## Target minimum direct gap of Ga2O3 (C2/m): scan over biaxial strain in the (001) plane

The question was at which biaxial strain in the (001) plane the minimum direct gap of Ga2O3 (C2/m) would come to 1.552 eV, with a tolerance of 0.050 eV. Calculations with PBE in CP2K were used to answer it. Only the settings -1.5, 0, +1.5 and +3 % were accessible to the calculations.

A first run was made at 0 %. It gave 1.932 eV. The value was above the target. Since a single run gave no direction, we tried +1.5 % next, which gave 1.704 eV. Drawing a straight line through the last two results gave about +2.5 % for the target. The run at +3 %, the nearest possible setting, gave 1.452 eV. We found no available setting that gave 1.552 eV within the tolerance. The target fell between the results of the adjacent settings +1.5 % and +3 %, with +3 % the closer at 1.452 eV. A linear estimate put the crossing near +2.4 %.